### Finding the biaxial strain in the (100) plane that gives LiH2ClO (Cmcm) a chosen band gap

At which biaxial strain in the (100) plane does the band gap of LiH2ClO (Cmcm) reach 5.323 eV, within 0.005 eV? Calculations with PBE+D3 in GPAW answer the question. Before these calculations, the structures were relaxed with a different method, PBE. Calculations are available only at -0.75, 0, +0.75 and +1.5 %.

The calculation at 0 %, the first in the series, gives 5.393 eV.

As the value exceeds the target and the direction is not yet known, the next run is at −0.75 %. It gives 5.425 eV.

A linear estimate from the two latest runs gives about +1.64 %. Running at +1.5 %, the closest available setting, yields 5.321 eV.

That is close enough to the target of 5.323 eV, and the search stops here.